The question here is at which biaxial strain in the (100) plane the volume per atom of SnO2 (rutile) reaches 12.327 Å³, within 0.030 Å³. I answered it with r2SCAN calculations in the unnamed code. Keep in mind that we can run it at -3, -1.5, 0, +1.5 and +3 %, and at no other setting.

The first run, at −3 %, gave 11.807 Å³. The value so far is too low. Since stretching a crystal usually gives it more volume, the next setting belongs on the side that corrects this, so I tried −1.5 %, which gives 11.955 Å³. That is an improvement, but not yet enough, so the next setting was 0 %, further in the same direction. It gave 12.087 Å³. The linear estimate from the two latest runs is about +2.7 %. At +3 %, the nearest setting available, the result was 12.338 Å³. That meets the target within the tolerance, so there was no need to go further. In all, the search used four runs.

I have collected all of these runs in the table below, kept in the order in which they were made.

\begin{tabular}{lr}
\hline
strain (\%) & volume per atom (Å³) \\
\hline
-3 & 11.807 \\
-1.5 & 11.955 \\
0 & 12.087 \\
3 & 12.338 \\
\hline
\end{tabular}